**Screening crystals of space group P-3m1 by minimum direct gap**

The target was a minimum direct gap of 1.2 eV, within 0.1 eV, among 10 crystals of space group P-3m1. Calculations used HSE06 in VASP, one candidate at a time. Structure relaxation had been done earlier with r2SCAN+rVV10.

The candidates and their known mean atomic masses are listed below.

```
candidate,mean atomic mass (u)
Sc4GeTe7,95.47
Zr2TiSe4S2,67.81
Ge2Bi2Se5,106.45
Sc2Ge2Se5,70.00
GeAs4Te6S,97.50
Sc2Ge2Te5,97.02
GeSnSe4,84.54
GeSnS4,53.26
GeSnO4,42.56
TiSn2Se4S2,73.92
```

For crystals of space group P-3m1, earlier results indicated that the minimum direct gap was mostly smaller when the mean atomic mass was higher. Candidates were picked on that basis.

The search began with GeSnS4, which gave 1.9 eV.

The result lay above the target. The next candidate, Sc2Ge2Se5, had a higher mean atomic mass (70.00 u) and gave 1.2 eV.

The match was found here, after two runs.